We now seek, among 12 crystals that contain carbon, a crystal with a minimum direct gap of 5.41 eV, allowing 0.20 eV. The minimum direct gap is obtained with PBE in Quantum ESPRESSO 7.5 for one candidate after another. Before any calculation, we have the mean atomic mass of each candidate, as listed below.

| candidate | mean atomic mass (u) |
|---|---|
| Si5PbC6 (P3m1) | 34.97 |
| SiPbC2 (P6_3mc) | 64.83 |
| VGaC2 (P6_3mc) | 36.17 |
| Si2SnCO8 (C2) | 26.24 |
| K2CO3 (C2/c) | 23.03 |
| Li2CO3 (P6_3/m) | 12.31 |
| Ti2Si3C5 (R3m) | 24.00 |
| SnCO4 (I-4) | 32.45 |
| Al2CO (P-6m2) | 20.49 |
| CO2 (I-4m2) | 14.67 |
| KAuC2N2 (R-3) | 48.02 |
| Rb4AuIrC4 (P-3m1) | 77.91 |

For crystals that contain carbon, previous results indicate that the mean atomic mass and the minimum direct gap tend to move in opposite directions, those with a higher mean atomic mass mostly having a smaller minimum direct gap. We use this to pick candidates. Starting with VGaC2, we find a minimum direct gap of 0.78 eV. Since the value is too low, the next candidate is Li2CO3, with a lower mean atomic mass of 12.31 u. Its result is 5.38 eV. With this, the crystal that matches the target of 5.41 eV has been found.